## Search among crystals that contain barium for a crystal with a given volume per atom

The aim is to find, among 12 crystals that contain barium, a crystal whose volume per atom is within 0.40 Å³ of 13.30 Å³. Each candidate is calculated in turn with rigid-ion Morse in LAMMPS. Each candidate's mean atomic mass, already known, is listed in the table.

| candidate | structure | mean atomic mass (u) |
|---|---|---|
| Ba2Zr2Ti3O12 | R-3 | 41.72 |
| Ba4SrO5 | I4/m | 71.69 |
| BaCa2Ti3O9 | Cmmm | 33.67 |
| BaZrTi2O7 | Imma | 39.66 |
| Ba6GeO8 | Fm-3m | 68.31 |
| Ba7CaSn8O24 | Pm-3m | 58.38 |
| BaAl2SnO6 | Imm2 | 40.60 |
| Ba2SiGeO6 | P2_1 | 47.14 |
| BaTiAl2O6 | I-42m | 33.52 |
| BaCaZr2O6 | I-42m | 45.59 |
| Ba3SrZr2O8 | Amm2 | 57.86 |
| BaCaZr2O6 | Imm2 | 45.59 |

Previous results for crystals that contain barium link a higher mean atomic mass mostly to a larger volume per atom, and the choice is based on this. For the first candidate, Ba6GeO8, the volume per atom is 20.22 Å³. Too high. The next candidate has a lower mean atomic mass: BaAl2SnO6, at 40.60 u, gives 11.06 Å³. From the last two results, a straight line suggests a mean atomic mass of about 47.38 u. Ba2SiGeO6, with 47.14 u, is nearest among the rest and gives 17.07 Å³. A straight line through the last two points gives a mean atomic mass of about 43.04 u. We take Ba2Zr2Ti3O12, whose mean atomic mass of 41.72 u is nearest among those left, and obtain 13.26 Å³. This is the crystal sought, and the search ends.